## The strain along [001] under uniaxial stress that gives GaInSbP (Cm) a chosen volume per atom

For GaInSbP (Cm), the volume per atom depends on strain along [001] under uniaxial stress. The aim is a value of 26.686 Å³, within 0.010 Å³. The calculations are done with PBEsol in VASP 6.6.1. The settings at which a calculation may be performed are restricted to -2.4, -1.6, -0.8 and 0 %.

Start at 0 %. The result is 26.757 Å³. So far the result was too high. It is known that stretching a crystal usually gives it more volume. That pointed to −1.6 % as the next setting. The run gave 26.620 Å³. The last two runs give a straight line. That line hits the target at roughly −0.83 %. So the next run is at −0.8 %. It yields 26.688 Å³. This result is within the tolerance. In total the search used three runs.